The task is to find a crystal among 13 crystals that contain indium whose mean nearest-neighbour distance is 2.662 Å. A deviation of 0.030 Å is allowed. We calculate one candidate after another with PET-OMat-S in UPET. Each candidate comes with a known mean atomic mass. Here are the values.

```
candidate     structure  mean atomic mass (u)
InCuSn             P3m1                  99.0
AlIn2Sb3           P3m1                 103.7
InPd4             P-6m2                 108.1
AgInTe2           P-4m2                 119.5
InAu          CsCl type                 155.9
GaIn2BiSb2         Imm2                 125.3
YAlIn2N4             Pm                  50.2
YIn2Ru3          P6/mmm                 103.6
Ga2In3Sb3As2       Imm2                  99.9
Sc2AlInN4          Pmm2                  36.0
In3Cu3AgSn         Pmm2                  95.2
GaIn2N3              Cm                  56.9
AlGa3In2P6           Pm                  54.3
```

We know something about crystals that contain indium from earlier results. Their mean atomic mass and mean nearest-neighbour distance mostly rise together. So a candidate with a higher mean atomic mass likely has a larger mean nearest-neighbour distance.

YIn2Ru3 is calculated first. Its mean nearest-neighbour distance is 2.800 Å.

We are above the target. Next is In3Cu3AgSn, with a lower mean atomic mass of 95.2 u. Its result is 2.671 Å.

The tolerance is met. We have found the crystal we were looking for.